A crystal with a minimum optical phonon frequency of 61.2 cm⁻¹, within 3.0 cm⁻¹, is sought among 10 crystals of three elements. One candidate at a time is calculated with PBEsol in the unnamed code.

Previous calculations give the bulk modulus of all candidates. They are shown in the following table.

| candidate | structure | bulk modulus (GPa) |
|---|---|---|
| GaIn3N4 | R3m | 143.6 |
| HfWN | P3m1 | 262.6 |
| PaInRu2 | Heusler | 190.0 |
| Ga4SeS3 | Pm | 26.6 |
| InAgAu | half-Heusler | 88.8 |
| TiZnN2 | P3m1 | 214.5 |
| HfW2C3 | P-3m1 | 341.5 |
| Cr4C3N | Pm-3m | 287.0 |
| Ta3AlC | Pm-3m | 220.5 |
| RbPbI3 | Cmcm | 15.8 |

We rely on a trend found in earlier results for crystals of three elements. A higher bulk modulus there mostly comes with a higher minimum optical phonon frequency. This trend informs which candidate to try.

For PaInRu2, the first candidate, the minimum optical phonon frequency is 98.0 cm⁻¹.

The result is above the target. A lower bulk modulus is chosen next: InAgAu, with 88.8 GPa, which gives 110.3 cm⁻¹.

Contrary to the expected trend, InAgAu lies further from the target. The bulk modulus alone does not decide the outcome. Since the value is too high, RbPbI3 is taken next for its lower bulk modulus of 15.8 GPa. The result is 19.3 cm⁻¹.

From a straight line through the last two results, the target lies at a bulk modulus of about 49.4 GPa. The next candidate is Ga4SeS3, with 26.6 GPa. Its result is 58.4 cm⁻¹.

The result agrees with the target of 61.2 cm⁻¹ within the tolerance. This crystal is the one looked for.